Among 10 crystals of space group P-3m1 that contain gold, I looked for one with an elastic constant C13 of 99.3 GPa, give or take 4.0 GPa. Each candidate was calculated separately with PET-OMAD-S in UPET.

Earlier calculations give the following formation energy for the candidates:

```
candidate  formation energy (eV/atom)
LiAuSn2                        -0.310
CuAuSb2                        -0.035
InAg2Au                         0.017
InCu2Au                         0.115
CuAu2Sn3                       -0.169
KAu3Se2                        -0.338
Al2CuAu                        -0.212
InAuPd2                        -0.221
RbAu3Se2                       -0.357
CsAu3Se2                       -0.387
```

Earlier results for crystals of space group P-3m1 that contain gold show that a higher formation energy mostly goes with a higher elastic constant C13, so that's a useful guide for picking the next candidate.

Starting with KAu3Se2, the calculated elastic constant C13 is 11.8 GPa. Since the result is below the target, I picked a crystal with a higher formation energy, InAg2Au with 0.017 eV/atom, and got 82.1 GPa. A straight line through the last two results puts the target at a formation energy of about 0.104 eV/atom. Of the candidates left, InCu2Au is closest (0.115 eV/atom), and it gives 99.8 GPa. This crystal fits 99.3 GPa, which means the search is over after three runs.